I ask at which biaxial strain in the (001) plane the mean nearest-neighbour distance of Rh (fcc) reaches 2.665 Å, within 0.002 Å, and answer this with MEAM calculations in LAMMPS 22 Jul 2025. Calculations were feasible at -1.6, -0.8, 0, +0.8 and +1.6 % and at no other setting.

I start at 0 % and obtain 2.687 Å.

At this point my result was too high. It is known that stretching a crystal usually moves its atoms apart, so the next setting I chose was -0.8 %, and it yielded 2.666 Å.

This is close enough to 2.665 Å to meet the tolerance, and I stopped there.